Our target is a volume per atom of 17.73 Å³ for LiBr (rock salt), with a tolerance of 0.20 Å³. The quantity to vary is the share of Br replaced by Cl. Calculations are done with PBEsol in Quantum ESPRESSO 7.5. Runs are possible only at the settings 0, 25, 50, 75 and 100 %.

At 100 %, the calculation gives 16.23 Å³. A first result below the target at the outermost setting leaves only one direction open. The search therefore turns to 75 % and finds 17.18 Å³. A straight line through the last two runs reaches the target at about 61 %. The nearest available setting is 50 %. It gives 18.09 Å³. The results for 50 % and 75 % lie on either side of 17.73 Å³. These two settings are neighbours. Neither is within the tolerance. We therefore keep 50 %, whose result is 18.09 Å³. The target would be reached at about 60 % on a straight line between them.